The task: find the strain along [010] under uniaxial stress at which Ge2Bi2Te5 (Cm) has a volume per atom of 31.044 Å³, within 0.040 Å³. We use PBEsol in VASP 6.6.1 for each run. The calculations can be done at -3, -2, -1 and 0 %. No other settings are available.

At -3 %, the first run gives 30.564 Å³.

The last value was too low. Since stretching a crystal usually gives it more volume, the right move is toward -1 %. The result there is 31.050 Å³.

Good, that is within the tolerance. No more runs are needed.

To hit exactly 31.044 Å³, interpolation between the runs suggests about -1.02 %.